To find the pressure at which the volume per atom of MoTe2O9 (P4/mmm) comes to 13.83 Å³ (within 0.03 Å³), I ran MACE-MPA-0 calculations in MACE. Keep in mind that calculations could only be done for 0, 2.5, 5 and 7.5 GPa.

Starting at 0 GPa, the result is 14.08 Å³. The value so far is too high. Since pressure lowers the volume per atom, the next setting to try is 2.5 GPa, which gave 13.84 Å³. That matches 13.83 Å³ within tolerance, so the search is done.